## Finding the pressure that gives AlN (wurtzite) its wanted minimum direct gap

This search targets a minimum direct gap of 4.36 eV, within 0.01 eV, for AlN (wurtzite). The variable is the pressure, and PBE calculations in FLEUR supply each value. The structures we use had previously been relaxed with a different method, PBEsol. Runs are available at 0, 1.5, 3, 4.5 and 6 GPa and at no other settings.

The search starts at 0 GPa, where the result is 4.18 eV. The initial run, at the extreme setting, undershoots. Since nothing lies further out, the search continues inward with 1.5 GPa, which returns 4.24 eV.

A straight line through the last two runs reaches the target at about 4.5 GPa. The nearest available setting is 4.5 GPa, and it gives 4.36 eV. With this result inside the tolerance, the search concludes.